The aim here is to find the share of Se replaced by S at which Sb2Se3 (Pnma) has a volume per atom of 26.31 Å³, within 0.10 Å³, using PBE+D3(BJ) calculations in VASP 6.6.1. The permitted settings are fixed at 0, 16.7, 50, 75 and 100 %, and no other values can be requested.

Starting at 16.7 % gives a value of 26.03 Å³. This is too low, and one run does not show which way to go, so a second run is made at 75 %. It gives 24.13 Å³. The last step went the wrong way, so the next run is at 0 %, on the other side. It gives 26.35 Å³. That is within the tolerance of the target value, and no further runs are needed.